Question: at which strain along [100] under uniaxial stress does the uniaxial stress of Ge3SnO8 (C2/m) reach -2.9 GPa, within 0.3 GPa? Calculations with PET-OMAD-S+D3(BJ) in UPET 0.3.1 are used to answer it. The available settings are restricted to -2, -1, +1 and +2 %.

Starting point: -1 %, with a result of -1.9 GPa.

The current value is too high. Since more stretching needs more tensile stress, the next run moves to -2 %, which gives -3.6 GPa.

The search stops here without success. -2.9 GPa falls between the results for -2 % and -1 %, which are adjacent settings, and neither comes within the tolerance. The nearest value, -3.6 GPa, belongs to -2 %. Interpolating linearly gives about -1.6 % for the target.